Which of 11 crystals that contain calcium has a minimum direct gap of 3.7 eV, within 0.1 eV? The candidates were calculated one at a time with LDA in CP2K to answer this. Known from earlier work, the mean nearest-neighbour distance of each candidate appears in the table below.

```
candidate  structure  mean nearest-neighbour distance (Å)
CaSnO3           R-3                                 2.08
CaPbO3           R-3                                 2.14
Ca4Sb2O       I4/mmm                                 2.63
CaCN2           R-3m                                 1.53
CaGeO3           R-3                                 1.94
Ca3SO6        P2_1/m                                 1.85
Ca2IN           R-3m                                 2.65
Ca2BrN          R-3m                                 2.57
CaTiO3           R-3                                 1.95
CaTe       rock salt                                 3.11
Ca2SO          P-4m2                                 2.60
```

Earlier results for crystals that contain calcium show that those with a larger mean nearest-neighbour distance mostly have a smaller minimum direct gap, and this guided the choice of candidates.

1. The search begins with Ca2BrN, which gives a minimum direct gap of 2.4 eV.
2. To raise the value, the search moves to a smaller mean nearest-neighbour distance and takes CaTiO3 (1.95 Å), which gives 3.7 eV.

This is the crystal the search was looking for, so no further candidates were examined.